## On the strain along [001] under uniaxial stress required for a given transverse strain of Ga4Hg11P4Cl16 (C2/m)

For Ga4Hg11P4Cl16 (C2/m), the strain along [001] under uniaxial stress is sought at which the transverse strain comes to -0.488 %, within 0.100 %. Each run is a calculation with LDA in the unnamed code. The set of settings at which calculations were possible is limited to -2, -1, +1 and +2 %.

The first calculation, at +2 %, gives -0.904 %. The search has so far produced a value that is too low. As a crystal that is stretched in one direction usually shrinks across it, the next run is made at +1 %, which returns -0.435 %. The result is therefore within the tolerance, and the search concludes.